The goal is a crystal with a maximum gap near the Fermi level of 4.00 eV. A deviation of up to 0.10 eV is accepted. There are 10 point defects in crystals that contain germanium to choose from. We calculate them one by one with PBE in the unnamed code. The table below gives the distance to the site's neighbours of every candidate. These values come from earlier calculations.

```
candidate,crystal structure,defect,mean distance to neighbours (Å)
Si2GeO6,C2,25% Ga,1.8457
Ge3PbTe2SeS,Pm,"Br-doped, cell of 32 atoms",3.1470
Ge2SiN4,Pm,16.7% Sb,2.0849
SiGeO4,Cmmm,"N-doped, cell of 24 atoms",1.8736
Mg2TiGeO6,R3,"F-doped, cell of 40 atoms",2.1713
Si4Ge5Sn,I-4m2,"Al-doped, cell of 30 atoms",2.4861
SiGe,P1,"Sb-doped, cell of 48 atoms",2.6091
SiGeSnN4,P2_1/m,"Sb-doped, cell of 28 atoms",2.0668
Si5GeC4,I-4,"Sn-doped, cell of 40 atoms",2.1823
Ge3N4,Fd-3m,"C-doped, cell of 28 atoms",2.0055
```

Earlier results for point defects in crystals that contain germanium show that those with a larger distance to the site's neighbours mostly have a smaller maximum gap near the Fermi level. This guides the choice of candidate.

1. The first candidate is Sn-doped Si5GeC4. Its maximum gap near the Fermi level comes out at 0.94 eV.
2. Since the result is too low, N-doped SiGeO4 comes next. Its distance to the site's neighbours of 1.8736 Å is smaller. The calculation gives 1.86 eV.
3. This is too low. So a crystal with a smaller distance to the site's neighbours is next: Si2GeO6 with 25% Ga, with a distance to the site's neighbours of 1.8457 Å. It gives 4.02 eV.

This is the crystal that was looked for. The search took three runs.